Out of 10 crystals that contain aluminium we seek one whose refractive index at 589 nm is 2.40 to within 0.03, computing the refractive index at 589 nm for one candidate at a time with HSE06 in VASP.

The following values of band gap come from earlier calculations on the candidates.

```
candidate,structure,band gap (eV)
AlGa2Ag3S6,P31c,2.11
AlGaTeS2,Pmm2,3.20
AlAgSe2,I-42d,2.32
AlGaAg2Se4,I-4,1.89
Al2TeS2,I4_1md,3.57
AlGaAu2Se4,I-4,0.76
LaAlO3,cubic perovskite,4.90
AlGaCu2Se4,I-4,1.81
LaYAl2O6,P4/mmm,4.62
AlCuSe2,P6_3/mmc,1.89
```

Earlier results for crystals that contain aluminium show that those with a larger band gap mostly have a lower refractive index at 589 nm. This guides the choice of the next candidate. The first candidate is AlAgSe2, with a refractive index at 589 nm of 2.50. Because the last result exceeds the target, AlGaTeS2 is taken next for its larger band gap of 3.20 eV. Its result is 2.47. The result lies above the target, which points to a larger band gap. The next candidate is LaYAl2O6, with 4.62 eV, and it gives 1.98. Assuming a linear relation through the last two results, the target corresponds to a band gap of about 3.40 eV. The remaining candidate closest to this is Al2TeS2, with a band gap of 3.57 eV, and it yields 2.39. This value satisfies the tolerance, and the search among the crystals stops with this one.